Choosing the biaxial strain in the (0001) plane for a target density in Mo2TeSe3 (P3m1)

We want to know at what biaxial strain in the (0001) plane the density of Mo2TeSe3 (P3m1) comes to 7.448 g/cm³, give or take 0.010 g/cm³. To find out, we run PBE+D3(BJ) in GPAW. You can pick from -2.25, -1.5, -0.75 and 0 %, and no other settings are possible for the runs.

The first run, at -0.75 %, gives 7.538 g/cm³.
We know that stretching a crystal usually lowers its density. With the current value too high, that points towards 0 %, and the run there gives 7.449 g/cm³.
The result lies within the tolerance, which completes the search.